Finding the pressure that gives TaVSe5 (I4mm) a set mean nearest-neighbour distance

The task is to set the pressure so that the mean nearest-neighbour distance of TaVSe5 (I4mm) is 2.328 Å, give or take 0.002 Å. We use PBE calculations in the unnamed plane-wave code. The runs are limited to 0, 0.5, 1 and 2 GPa.

We begin with a run at 0 GPa. It gives 2.374 Å. The result was too high, so the setting had to change. From physics, pressure usually brings the atoms closer together. This points to 1 GPa, which gave 2.348 Å. We draw a straight line through the last two results. It meets the target at about 1.77 GPa. So we run at 2 GPa, the closest available setting, and get 2.329 Å. So the target of 2.328 Å is met within the tolerance. It took three runs.

Here are all the runs, from first to last.

| pressure (GPa) | mean nearest-neighbour distance (Å) |
|---|---|
| 0 | 2.374 |
| 1 | 2.348 |
| 2 | 2.329 |